To find the pressure at which NiCu2Ag3Sn2 (R3m) has a change in volume per atom of −10.43 % (within 0.40 %), I ran a series of r2SCAN calculations with VASP 6.6.1. The calculations can only be done at 4, 8, 12 and 16 GPa, not at values in between.

Starting at 4 GPa, the calculation yields −3.35 %. The first run used the setting at the very end of the range, and its result was too high, so the search continued with the settings on the only side left, beginning with 8 GPa. It gave −6.07 %. A straight line through the last two runs reaches the target at about 14.4 GPa. The nearest available setting is 16 GPa, which gives −10.37 %. This is close enough to the target of −10.43 %, and the search ends after three runs.